Using PBEsol in Quantum ESPRESSO, we search for the biaxial strain in the (0001) plane at which the band gap of In6WO12 (R-3) equals 2.178 eV within 0.007 eV. The settings you can choose from are -1.5, -0.75, 0, +0.75 and +1.5 %, and nothing in between can be run.

At 0 %, the first calculation gives 2.105 eV. That is too low. One run does not show which way to go, so the second run is at -1.5 %. It gives 2.192 eV. Since the results at -1.5 % and 0 % bracket the target, we try -0.75 %, which lies between them, and get 2.158 eV. Between -1.5 % and -0.75 % there is no other setting to try, and the target of 2.178 eV falls between their results. Neither result is within the tolerance. We report -1.5 % as the closest, with 2.192 eV, and note that a straight line between the two results crosses 2.178 eV at about -1.19 %.